**Finding the pressure that gives SrPbBr4 (P4/nmm) a chosen lattice parameter c**

At what pressure does the lattice parameter c of SrPbBr4 (P4/nmm) come to 10.88 Å, give or take 0.05 Å? This search answers the question with rev-vdW-DF2 calculations run in CP2K. Runs are available at 0, 2, 4 and 8 GPa and at no other settings.

Starting at 0 GPa, we get a result of 11.83 Å.

The value obtained so far is too high. Since pressure usually shortens the lattice parameters, the next run uses 4 GPa, which gives 11.19 Å.

The change was in the right direction but too small. Going further, to 8 GPa, gives 10.85 Å.

This is within the tolerance, so the search is complete.